At which pressure does the density of Ta5W2C7 (R-3m) reach 14.74 g/cm³, within 0.02 g/cm³? We answer this with PBE calculations in the unnamed code. For this question, the workflow performs runs at 0, 2.5, 5 and 10 GPa and at no intermediate setting.

The search begins at 0 GPa, with a result of 14.62 g/cm³. The value so far is too low. Since pressure raises the density, the search moves to 5 GPa, which gives 14.84 g/cm³.

A straight line through the two latest results meets the target near 2.7 GPa, so the next run uses 2.5 GPa and returns 14.73 g/cm³. The target of 14.74 g/cm³ is met within the tolerance, so no further run is needed.